Matching an ionisation energy specification within films that contain arsenic

To find which of 11 films that contain arsenic reaches an ionisation energy of 5.102 eV (within 0.040 eV), candidates were run one by one with PBE in VASP 6.6.1. Below are the candidates with their mean nearest-neighbour distance, obtained in earlier calculations.

| candidate | crystal structure | film | mean nearest-neighbour distance (Å) |
|---|---|---|---|
| In3AsP2(010) | Imm2 | 6.4 Å | 2.5832 |
| Ga3Sb2As(11-20) | P3m1 | 4.3 Å | 2.5449 |
| Ga6AsP5(100) | C2 | 5.9 Å | 2.3723 |
| Al4AsP3(11-20) | R3m | 7.9 Å | 2.3607 |
| AlGa3As2P2(010) | Cm | 9.9 Å | 2.3910 |
| LiMnAsO4(100) | I-4 | 10.0 Å | 1.7891 |
| Ga2InAsP2(100) | Imm2 | 4.0 Å | 2.3777 |
| Al4SbAsP2(11-20) | R3m | 6.1 Å | 2.4259 |
| Ga3B2SbAs4(11-20) | R3m | 3.9 Å | 2.2364 |
| Ga2SbAsP2(100) | Imm2 | 3.9 Å | 2.3896 |
| Mg2As2O7(110) | C2/m | 5.2 Å | 1.7696 |

As earlier results for films that contain arsenic show, a larger mean nearest-neighbour distance usually means a lower ionisation energy. Candidates are chosen with this in mind. The first candidate is In3AsP2(010), and its ionisation energy comes out as 5.020 eV. That is too low, so a crystal with a smaller mean nearest-neighbour distance is next: Ga3Sb2As(11-20), with a mean nearest-neighbour distance of 2.5449 Å. It gives 4.951 eV. Against expectation, Ga3Sb2As(11-20) lands further from the target. Mean nearest-neighbour distance alone does not decide the outcome, and the search goes on. Next, Al4SbAsP2(11-20), picked for its smaller mean nearest-neighbour distance of 2.4259 Å because the last value was too low. It returns 5.122 eV. Target of 5.102 eV met. This crystal is the one the search was after.